**Finding the strain along [010] under uniaxial stress at which TiSiO4 (P2) has the minimum direct gap we want**

Which strain along [010] under uniaxial stress brings the minimum direct gap of TiSiO4 (P2) to 4.109 eV? We accept anything within 0.005 eV. To find out, we run SCAN in VASP 6.6.1. The structures were relaxed beforehand. That was done with r2SCAN. There are runs at -3.6, -2.4, -1.2 and 0 %. Those are the only settings we can use.

The first run is at 0 %. It gives 4.081 eV.

At the extreme setting used first, the computed value is too low. The remaining settings lie on a single side, and -2.4 % is taken next. It gives 4.150 eV.

Draw a straight line through the last two runs. It hits the target at about -1.0 %. The nearest setting we can use is -1.2 %, and it gives 4.110 eV.

That is close enough to the target. The search took three runs.